Which of 11 crystals of space group R3 that contain oxygen has a minimum direct gap of 1.15 eV, within 0.10 eV? We calculate the minimum direct gap one candidate at a time with PBEsol in SIESTA. We took structures that had already been relaxed with PBE.

Here are the candidates together with their known mean atomic mass.

\begin{tabular}{lr}
\hline
candidate & mean atomic mass (u) \\
\hline
Mg2SiGeO6 & 24.53 \\
LiTa2AgO6 & 57.27 \\
Li7TaO6 & 23.25 \\
AlIn3O6 & 46.74 \\
Fe2SnPbO6 & 53.36 \\
Na2TiWO6 & 37.37 \\
ZnCdSn2O6 & 51.12 \\
AlInO3 & 37.96 \\
GaIn3O6 & 51.02 \\
YScAl2O6 & 28.38 \\
Sc3GaO6 & 30.06 \\
\hline
\end{tabular}

Earlier results give us a hint for crystals of space group R3 that contain oxygen. Those whose mean atomic mass is higher mostly have a minimum direct gap that is smaller, so we pick candidates with that in mind.

The search begins with Fe2SnPbO6, which gives 0.55 eV. The value falls short, so we look for a lower mean atomic mass. AlIn3O6 has 46.74 u and gives 1.54 eV. A straight line through the last two results puts the target at a mean atomic mass of about 49.35 u. Of the crystals left, GaIn3O6 comes nearest, at 51.02 u, and gives 1.12 eV. That matches the target of 1.15 eV, so this is the crystal we were looking for, found after three runs.